Target: a volume per atom of 11.16 Å³ for Sb2O5 (P2_1/c), within 0.03 Å³. Variable: pressure. Method: r2SCAN+rVV10 in the unnamed code. Runs can be made only at 0, 2.5, 5 and 10 GPa. Settings in between cannot be run.

Start at 0 GPa. Result: 11.32 Å³.
Because pressure lowers the volume per atom and the current value is too high, the next setting to try is 2.5 GPa. This yields 11.15 Å³.
The result is close enough to the target 11.16 Å³. No further run is needed.